### Searching among films with (11-20) faces that contain tellurium for a target electron affinity

The aim is to find which of 11 films with (11-20) faces that contain tellurium has an electron affinity of 3.8 eV, within 0.1 eV. The electron affinity is calculated for one candidate at a time with PBE in GPAW. All structures used here had first been relaxed with PBEsol. The band gap of each candidate is known from earlier calculations and is listed in the table below.

```
candidate           crystal structure    film  band gap (eV)
ScAlTeC(11-20)                    R3m  15.2 Å            0.5
CdHgTeSe(11-20)                  P3m1   6.7 Å            1.4
Cd2TeSe(11-20)                   P3m1   4.4 Å            2.2
Ge2TeS(11-20)                     R3m   6.0 Å            0.6
CdHgTeS(11-20)                   P3m1   6.6 Å            1.4
Mg4TeSeS2(11-20)                 P3m1   8.4 Å            2.5
Sn2PbTe2Se(11-20)                P3m1   4.4 Å            1.1
InAgTeS(11-20)                    R3m   4.0 Å            2.6
ZnTe(11-20)                    P6_422   7.8 Å            0.7
HgZnTe2(11-20)                    R3m   6.7 Å            1.2
Zn4HgTe2Se3(11-20)                R3m   8.3 Å            1.5
```

The choice was guided by earlier results for films with (11-20) faces that contain tellurium, among which those with a larger band gap mostly have a smaller electron affinity. The first calculation, for Mg4TeSeS2(11-20), gives 3.4 eV. Since the value is too low, the next candidate is Zn4HgTe2Se3(11-20), with a smaller band gap of 1.5 eV. Its result is 3.8 eV. The result for Zn4HgTe2Se3(11-20), 3.8 eV, is close enough to 3.8 eV, and the search ends here.